Which of 11 crystals with the Heusler structure has a Fermi velocity of 10.2 ×10⁵ m/s, within 0.2 ×10⁵ m/s? We calculate the Fermi velocity for one candidate at a time with r2SCAN+rVV10 in VASP. The structures were relaxed beforehand with PBEsol.

We already have the mean atomic mass for all candidates. The table lists it.

```json
[
  {"candidate": "LiGa2Ir", "mean atomic mass (u)": 84.7},
  {"candidate": "ZnCo2Ge", "mean atomic mass (u)": 64.0},
  {"candidate": "MnPd2Sb", "mean atomic mass (u)": 97.4},
  {"candidate": "TbInAu2", "mean atomic mass (u)": 166.9},
  {"candidate": "TiNi2Sn", "mean atomic mass (u)": 71.0},
  {"candidate": "CrBe2Co", "mean atomic mass (u)": 32.2},
  {"candidate": "ZrNi2Sn", "mean atomic mass (u)": 81.8},
  {"candidate": "YbInAu2", "mean atomic mass (u)": 170.5},
  {"candidate": "HfNi2Sn", "mean atomic mass (u)": 103.6},
  {"candidate": "MnAlFe2", "mean atomic mass (u)": 48.4},
  {"candidate": "AlFeCo2", "mean atomic mass (u)": 50.2}
]
```

Among crystals with the Heusler structure, those with a higher mean atomic mass mostly have a higher Fermi velocity, according to earlier results. The search follows this. The first candidate is ZrNi2Sn. Its Fermi velocity comes out as 4.0 ×10⁵ m/s. The result falls short of the target, so a higher mean atomic mass is needed. YbInAu2 has 170.5 u and gives 10.3 ×10⁵ m/s. This crystal fits. No further candidate is needed.